For TaNb4N5 (Amm2), the share of N replaced by C is sought at which the lattice parameter b equals 14.805 Å within 0.020 Å. All runs use PBE in VASP 6.6.1. Runs exist for 0, 40, 60, 80 and 100 % only.

Starting at 100 % yields 15.259 Å. Too high a value at the very first setting, which lies at one end of the range, leaves settings on one side only. Of these, 60 % is tried next and gives 15.087 Å. The last step went the right way but not far enough, so the next run goes further, to 40 %. It gives 14.984 Å. On a straight line through the previous two results the target falls at about 5 %. Running at 0 %, the nearest setting, gives 14.791 Å. That result meets the target of 14.805 Å within the tolerance, so no further runs are needed.